This entry searches 10 crystals of space group Pmm2 for a density of states near the Fermi level of 0.360 states/eV per atom. A deviation of 0.020 states/eV per atom is accepted. Each candidate is calculated in turn with MS2 in VASP. The volume per atom of every candidate is known from earlier calculations. It is listed below.

```
candidate   volume per atom (Å³)
Hf2TeN                     17.26
GaInSbN                    20.56
Al2In2PN3                  14.85
ScHf2Nb                    21.09
TaSiC2                     11.42
Ti2TaMoSi4                 14.83
Hf2SeN                     15.41
Hf2SN                      14.31
Al2Ga2PN3                  12.70
TiNbPb2O6                  12.93
```

Earlier results for crystals of space group Pmm2 show a trend. Those with a larger volume per atom mostly have a higher density of states near the Fermi level. This guides the choice of candidate.

The calculation for ScHf2Nb comes first. Its density of states near the Fermi level is 0.857 states/eV per atom.

This is above the target. The next candidate should have a smaller volume per atom. The choice is Hf2SN (14.31 Å³), which gives 0.465 states/eV per atom.

If the last two results are joined by a straight line, the target corresponds to a volume per atom of roughly 12.49 Å³. Among those not yet calculated, Al2Ga2PN3 (12.70 Å³) is nearest, and the result is 0.029 states/eV per atom.

The result falls short. Next comes TiNbPb2O6, with a larger volume per atom of 12.93 Å³. The calculation gives 0.266 states/eV per atom.

No match was found. For the wanted crystal, the volume per atom should lie between 12.93 Å³ and 14.31 Å³. This follows from the results so far and from the rule that guided the search. No candidate left untried falls between these values. The result nearest to this range was that of TiNbPb2O6, at 0.266 states/eV per atom.